At which biaxial strain in the (001) plane does the volume per atom of TiSiO4 (F-43m) hit 20.34 Å³, within 0.02 Å³? We find out by running r2SCAN calculations in VASP 6.6.1. The settings available for runs are -1.5, 0, +1.5 and +3 %, and only those.

Our first run is at 0 %. It comes out at 20.52 Å³. So far the result is too high. We know that stretching a crystal usually gives it more volume, so that points to -1.5 % as the next setting. It gives 20.35 Å³. That result is within the tolerance, which wraps up the search after two runs.